# Search for a target mean nearest-neighbour distance among crystals that contain bismuth

To find which of 10 crystals that contain bismuth reaches a mean nearest-neighbour distance of 2.53 Å to within 0.03 Å, candidates were calculated in turn using WC as implemented in Quantum ESPRESSO 7.5.

The following table lists the candidates with their previously known mean atomic masses.

```
candidate,structure,mean atomic mass (u)
AlInBiP,P3m1,95
GaBiN2,P4/mmm,77
Bi2SeO2,I4/mmm,106
LiBiO3,R-3c,53
AlInBiAs,R3m,106
LaTi2BiO6,R32,54
KBi2,cubic Laves,152
Si3Bi,Im-3m,73
PtBi,NiAs type,202
AlGaBi2,P-4m2,129
```

In earlier results for crystals that contain bismuth, the mean atomic mass and the mean nearest-neighbour distance mostly rise together, and this relation guided which candidate came next.

1. A calculation for AlGaBi2, the first candidate, yields 2.74 Å.
2. The value being too high, the search turns to Bi2SeO2, which has a lower mean atomic mass (106 u). Its calculated value is 2.51 Å.

Its result meets the target of 2.53 Å within the tolerance, which identifies it as the crystal sought.